We ask at which pressure the Fermi velocity of Ca2N (R-3m) reaches 4.304 ×10⁵ m/s within 0.020 ×10⁵ m/s, and answer this with PBE calculations in VASP 6.6.1. We compute this quantity only at 0, 1.5, 3 and 4.5 GPa.

At 4.5 GPa, the calculation yields 4.187 ×10⁵ m/s. Because the first run sits at an extreme setting and its value falls short of the target, every remaining candidate lies on one side. The next run uses 1.5 GPa and yields 4.444 ×10⁵ m/s. From a linear estimate, the target lies at about 3.1 GPa. The nearest setting we can use is 3 GPa, and it yields 4.309 ×10⁵ m/s. This result lies within the tolerance, and the search ends.